The aim is a density of 5.99 g/cm³ (tolerance 0.01 g/cm³) for Sc2InN3 (C2/m), to be reached by adjusting the biaxial strain in the (001) plane. All runs are carried out with GPAW 26.7.0 at the LDA level. No settings other than -0.8, 0, +0.8 and +1.6 % are available for runs.

The first run, at 0 %, gives 6.05 g/cm³.

So far the value is too high. It is known that stretching a crystal usually lowers its density, and the search is therefore moved to +0.8 %, where 5.99 g/cm³ results.

The tolerance is met, and no further runs are needed. In all, two runs were made.